**Screening crystals that contain bromine by volume per atom**

Among 11 crystals that contain bromine, one with a volume per atom of 23.60 Å³ (tolerance 0.70 Å³) is sought. Each candidate is calculated separately, PBEsol in GPAW 26.7.0.

Candidates with their known mean atomic mass:

```
candidate   structure  mean atomic mass (u)
K2SI3Br3          R3m                  81.2
Zn4GeBr4        P-43m                  72.6
CsSrBr3            Cm                  92.0
GaBr3            R-3c                  77.4
VCuBr2F          P2/m                  58.7
Cs6BrCl5         Cmmm                  87.9
Na3As2PBr2       Fmm2                  51.2
Cs3I2Br          C2/m                 122.1
Sr2BrN           R-3m                  67.3
RbAgBr2         P-3m1                  88.3
RbMgHBr2         Pmmm                  54.1
```

In earlier results for crystals that contain bromine, mean atomic mass and volume per atom mostly rise together: a higher mean atomic mass goes with a larger volume per atom. The next candidate is chosen on that basis.

1. First candidate: RbAgBr2, volume per atom 29.87 Å³.
2. Too high. Zn4GeBr4, whose mean atomic mass is 72.6 u, is lower in mean atomic mass and gives 26.36 Å³.
3. A straight line through the last two results puts the target at a mean atomic mass of about 60.3 u. Nearest remaining: VCuBr2F (58.7 u), which gives 19.61 Å³.
4. A linear estimate puts the target at a mean atomic mass of about 66.9 u. Sr2BrN comes nearest with 67.3 u and yields 23.90 Å³.

This crystal is the one that was looked for, and the search ends.